## Finding the share of Cl replaced by Br that gives MgCl2 (single layer) the wanted ionisation energy

Calculations with GPAW at the PW91 level are employed to determine the share of Cl replaced by Br at which the ionisation energy of MgCl2 (single layer) equals 8.155 eV within 0.070 eV. It should be kept in mind that the available settings are limited to 0, 16.7, 66.7, 83.3 and 100 %.

A calculation at 66.7 % provides the starting value of 7.661 eV. This value is too low, and since a single run cannot show which direction to take, a second run is made at 100 %, giving 7.470 eV. The last step went the wrong way, so the next run is made on the other side, at 16.7 %, giving 7.985 eV. Since the change so far is in the right sense but too small, the calculation is repeated further along at 0 % and yields 8.337 eV. No available setting satisfies the target of 8.155 eV. The results for the adjacent settings 0 % and 16.7 % lie on either side of it without coming within the tolerance, and the nearer of them, 16.7 %, gives 7.985 eV. Interpolating linearly between the two suggests that the target would be reached at about 9 %.